Among 14 crystals of space group Cm that contain silicon, we look for one with a mean nearest-neighbour distance of 2.530 Å, within 0.030 Å, calculating each candidate separately with PET-OMAD-S in UPET 0.3.1.

Already available for all candidates is the mean atomic mass, shown in the table.

```
candidate      mean atomic mass (u)
Pt8Si7Ge                      114.4
Si3C                           24.1
Si2GeC                         35.2
HfSi2Ge4SnO16                  37.5
TiSiC2                         25.0
Si2Ge4SnPb                     84.1
Hf3W4Si5                      117.6
Si9SnC2                        33.0
Si4GeSnPbC5                    47.6
Ga2SiGeO7                      32.0
LiSiGeN3                       24.9
Si9GeSnC                       38.0
ScNbSi2Te8                    101.2
WSiGe                          94.9
```

Earlier results for crystals of space group Cm that contain silicon show that those with a higher mean atomic mass mostly have a larger mean nearest-neighbour distance. This guides the choice of candidates. For Pt8Si7Ge, the first candidate, the calculated mean nearest-neighbour distance is 2.423 Å. This is too low, so a crystal with a higher mean atomic mass is tried next: Hf3W4Si5, whose mean atomic mass is 117.6 u. It gives 2.521 Å. This crystal is the one that was looked for, and the search ends here.